# Screening of crystals of three elements for a target band gap

Target: a band gap of 1.69 eV within 0.08 eV, among 10 crystals of three elements. Each candidate was calculated individually with PBEsol+D3 using SIESTA. Structural relaxation was carried out beforehand with PBEsol.

The mean atomic mass of each candidate, known beforehand, is listed below.

| candidate | mean atomic mass (u) |
|---|---|
| MgZn5O6 (P31m) | 37.3 |
| AlIn3P4 (P3m1) | 61.9 |
| InAlN2 (Pm) | 42.5 |
| Ca3AsN (Pnma) | 41.8 |
| SiGe5N8 (R-3m) | 35.9 |
| Mg2SeS (R3m) | 39.9 |
| BaCaO4 (P2_1/c) | 40.2 |
| Cs2SnI6 (Fm-3m) | 127.3 |
| Ga2AsP (P-4m2) | 61.3 |
| Cd5Te3Se2 (I-4m2) | 110.3 |

Within crystals of three elements, earlier results link a higher mean atomic mass to a smaller band gap in most cases. The candidates were chosen on this basis. Starting with Ga2AsP, the band gap comes out as 1.23 eV. Since the value falls short of the target, InAlN2 was taken next because of its lower mean atomic mass of 42.5 u. The result is 1.65 eV. This crystal meets the criterion, and the search stops here.